The question is which of 11 crystals that contain silver has an elastic constant C12 of 35.3 GPa, within 3.0 GPa. I calculated the elastic constant C12 for one candidate at a time, with PBE in VASP 6.6.1. Earlier calculations give the formation energy of each candidate. Here they are:

```json
[
  {"candidate": "AgMo3", "structure": "Cu3Au type", "formation energy (eV/atom)": 0.4116},
  {"candidate": "CuAg2Sn", "structure": "Heusler", "formation energy (eV/atom)": 0.1062},
  {"candidate": "Cs2GaAgF6", "structure": "Fm-3m", "formation energy (eV/atom)": -2.4304},
  {"candidate": "HfAg3", "structure": "Cu3Au type", "formation energy (eV/atom)": 0.2117},
  {"candidate": "Li2AlAg", "structure": "Heusler", "formation energy (eV/atom)": -0.1634},
  {"candidate": "LiGa2Ag", "structure": "Heusler", "formation energy (eV/atom)": -0.1721},
  {"candidate": "GaAgSi", "structure": "half-Heusler", "formation energy (eV/atom)": 0.1686},
  {"candidate": "AgSe3", "structure": "Im-3m", "formation energy (eV/atom)": 0.0353},
  {"candidate": "AlAgPtIr", "structure": "P4mm", "formation energy (eV/atom)": -0.2221},
  {"candidate": "CsAg3O2", "structure": "P-3m1", "formation energy (eV/atom)": -0.4545},
  {"candidate": "NbAg3Se4", "structure": "P-43m", "formation energy (eV/atom)": -0.4504}
]
```

The choice was guided by earlier results for crystals that contain silver. In those, a higher formation energy mostly came with a higher elastic constant C12.

I started with AgMo3, which gives 195.2 GPa.

That is too high. So the next candidate has a lower formation energy: Cs2GaAgF6, at -2.4304 eV/atom. It gives 37.2 GPa.

That settles it, after two runs in total.